**Finding the share of Cl replaced by Br that gives KCl (rock salt) a chosen lattice parameter a**

This section searches for the share of Cl replaced by Br that brings the lattice parameter a of KCl (rock salt) to 6.25 Å, to within 0.02 Å, using PET-OMAD-S calculations in UPET. Runs are possible at 0, 25, 50, 75 and 100 %, and not at any setting in between.

At 100 %, the first run yields 6.55 Å. The search began at the edge of the available settings, where the result came out too high. This leaves one direction open, and the run with 50 % gives 6.41 Å. The value moved toward the target without reaching it. Going further, to 25 %, gives 6.33 Å. The result approached the target but fell short, so the search continues at 0 %, which gives 6.24 Å. The target, 6.25 Å, is reached within the tolerance, so the search ends. An interpolation between the runs places the exact value of 6.25 Å at about 2.8 %.

Below, the same runs are summarized in a single table, ordered as they were carried out.

```
share replaced (%)  a (Å)
100                  6.55
50                   6.41
25                   6.33
0                    6.24
```